GaInAs2 (P-4m2): finding the biaxial strain in the (001) plane that gives the wanted mean nearest-neighbour distance

For GaInAs2 (P-4m2), which biaxial strain in the (001) plane gives a mean nearest-neighbour distance of 2.514 Å? A result within 0.001 Å counts. We find out with PBEsol in VASP. Only a fixed set of settings can be run: -1, -0.5, 0, +0.5 and +1 %.

At +1 %, the first run gives 2.523 Å. The last value was too high. Since stretching a crystal usually moves its atoms apart, the right move is toward +0.5 %. The result there is 2.518 Å. The linear estimate from the last two runs is about +0.10 %. The nearest setting is 0 %. There we get 2.513 Å. This is close enough to the target of 2.514 Å, and we stop after three runs.